**Matching a target minimum direct gap within a set of crystals of space group C2/m**

Sought: which of 14 crystals of space group C2/m has a minimum direct gap of 4.10 eV, within 0.20 eV. The minimum direct gap is calculated with HSE03 in VASP 6.6.1, one candidate at a time. Prior to these calculations, all structures had been relaxed with PBE.

The candidates, with their known mean atomic mass:

\begin{tabular}{lr}
\hline
candidate & mean atomic mass (u) \\
\hline
LuInO3 & 68 \\
Mg2As2O7 & 28 \\
V2Zn2O7 & 31 \\
Pb3SeS2 & 127 \\
Sb4Te3Se3 & 111 \\
BaTi2O5 & 39 \\
TiO2 & 27 \\
NbCuO3 & 41 \\
TaVO5 & 45 \\
Sc2Al3GaN6 & 27 \\
Zn2P2O7 & 28 \\
CdBiS2Br & 93 \\
Zn2As2O7 & 36 \\
Li2CoRhO4 & 30 \\
\hline
\end{tabular}

Among crystals of space group C2/m, a higher mean atomic mass has mostly gone with a smaller minimum direct gap in earlier results. The choice is guided by this.

1. First candidate: V2Zn2O7. Result: 3.65 eV.
2. Too low. Next comes TiO2, whose mean atomic mass is lower (27 u). Result: 4.19 eV.

This crystal matches the target, so the search is stopped. Total: two runs.